This section finds the pressure giving Si2GeSnO8 (Imm2) a lattice parameter c of 5.728 Å, within 0.003 Å, using rigid-ion Morse calculations in LAMMPS 22 Jul 2025. The data set contains runs at 0, 5, 10 and 15 GPa and at no other settings.

Run 1: 0 GPa, result 5.797 Å. 10 GPa is chosen next. The value so far is too high, and pressure usually shortens the lattice parameters. The run with 10 GPa gives 5.750 Å. The last two runs, joined by a straight line, give an estimate of 14.7 GPa. At 15 GPa, the nearest setting available, the result is 5.727 Å. That lies within the tolerance, so no further runs are made.